Among 15 crystals of two elements, which one has a band gap equal to 3.97 eV, to within 0.10 eV? We answer this by calculating the band gap of candidates in turn, using LDA in GPAW 26.7.0. The crystal structures had been relaxed beforehand with r2SCAN+D3(BJ). For every candidate the mean atomic mass is known beforehand, as listed here.

\begin{tabular}{lrr}
\hline
candidate & structure & mean atomic mass (u) \\
\hline
SbF5 & P6\_3/mmc & 36.1 \\
TaSe2 & R-3m & 113.0 \\
MgTe & R-3m & 76.0 \\
GaTe & C2/m & 98.7 \\
GeBr4 & P2\_1/c & 78.4 \\
GeAs & C2/m & 73.8 \\
AuBr & P4\_2/ncm & 138.4 \\
InS & R3m & 73.4 \\
BiS2 & CdI2 type & 91.0 \\
Sb2S3 & Pnma & 67.9 \\
HgI & wurtzite & 163.7 \\
SnS2 & P6\_3mc & 60.9 \\
GaS & R-3m & 50.9 \\
SnCl4 & P2/c & 52.1 \\
TeSe11 & C2 & 83.0 \\
\hline
\end{tabular}

Among crystals of two elements, a higher mean atomic mass has mostly gone with a smaller band gap in earlier results, and this guides which candidate to try.

The search opens with BiS2, which gives 0.00 eV. To bring the value up, we move to SbF5, whose mean atomic mass of 36.1 u is lower. Its result is 4.04 eV. So this is the crystal we were seeking, and no further candidates need be examined.